Let us find, among 12 bismuth-doped crystals, one whose change in volume per atom is 3.7 % within 0.2 %. We calculate the candidates one by one with PBEsol in VASP. From earlier calculations we already know the distance to the site's neighbours of every candidate:

| candidate | crystal structure | defect | mean distance to neighbours (Å) |
|---|---|---|---|
| YAl2Ru3 | P6/mmm | Bi-doped, cell of 36 atoms | 2.62 |
| ZrTiO4 | I-4m2 | Bi-doped, cell of 30 atoms | 2.20 |
| Si5GeN8 | Pm | Bi-doped, cell of 28 atoms | 2.12 |
| SrFeO2 | P4/mmm | Bi-doped, cell of 32 atoms | 2.19 |
| Si6SnC | R3m | Bi-doped, cell of 32 atoms | 2.55 |
| ZnCd2Hg2Te5 | R3m | Bi-doped, cell of 30 atoms | 3.03 |
| Si3Ge3Sn2 | P3m1 | Bi-doped, cell of 32 atoms | 2.68 |
| Ta2VO6 | P4_2/mnm | Bi-doped, cell of 36 atoms | 2.27 |
| Si2Ge3SnN8 | Pm | Bi-doped, cell of 28 atoms | 2.16 |
| Cd4Se3S | R3m | Bi-doped, cell of 32 atoms | 2.80 |
| CdHg2Te3 | Imm2 | Bi-doped, cell of 30 atoms | 3.03 |
| SnSb | rock salt | Bi-doped, cell of 32 atoms | 3.10 |

Among bismuth-doped crystals, a larger distance to the site's neighbours has mostly gone with a smaller change in volume per atom in earlier results, which tells us where to look.

Starting with Bi-doped ZnCd2Hg2Te5, we get 2.5 %.

Since the result is too low, Bi-doped Si3Ge3Sn2 comes next. Its distance to the site's neighbours of 2.68 Å is smaller. The calculation gives 1.0 %.

The value for Bi-doped Si3Ge3Sn2 went the wrong way. This shows that the distance to the site's neighbours is only a rough guide. Since the result is too low, Bi-doped Si5GeN8 comes next. Its distance to the site's neighbours of 2.12 Å is smaller. The calculation gives 5.1 %.

Using a linear estimate through the last two points, we aim for a distance to the site's neighbours of about 2.31 Å. That leads us to Bi-doped Ta2VO6, with 2.27 Å, and the result is 3.8 %.

That matches the target of 3.7 %, so the search ends with this crystal.